### Selecting by surface energy from a set of films with (10-10) faces

Among 11 films with (10-10) faces, one with a surface energy of 1.61 J/m², within 0.05 J/m², is to be found. Candidates are calculated one by one with EAM in LAMMPS. The table below lists the mean nearest-neighbour distance for each candidate, taken from earlier calculations.

```
candidate,crystal structure,film,mean nearest-neighbour distance (Å)
Ru(10-10),hcp,7.0 Å,2.65
Fe2Ni(10-10),P-3m1,3.5 Å,2.37
ZrAl2(10-10),P6_3/mmc,13.7 Å,2.78
Pd(10-10),hcp,19.2 Å,2.71
MgAl(10-10),R-3m,4.4 Å,2.89
Al(10-10),hcp,9.9 Å,2.73
CoAg(10-10),R-3m,4.7 Å,2.52
Mg5Pb(10-10),P-62m,4.8 Å,3.19
TaAl(10-10),R-3m,6.7 Å,2.78
Ni(10-10),hcp,6.5 Å,2.48
NiPd(10-10),R-3m,5.4 Å,2.53
```

Since earlier results for films with (10-10) faces show the surface energy mostly falling as the mean nearest-neighbour distance rises, we choose candidates with this in mind.

A calculation for Ru(10-10) comes first and yields 2.93 J/m².

We are above the target, so we move to Mg5Pb(10-10), with a larger mean nearest-neighbour distance of 3.19 Å. Its result is 0.46 J/m².

A straight line through the last two results puts the target at a mean nearest-neighbour distance of about 2.94 Å. Of the remaining crystals, MgAl(10-10) comes nearest (2.89 Å), and it gives 0.84 J/m².

Too low. We therefore choose Pd(10-10), whose mean nearest-neighbour distance is smaller (2.71 Å), and find 1.61 J/m².

We have found the crystal we were looking for, which ends the search.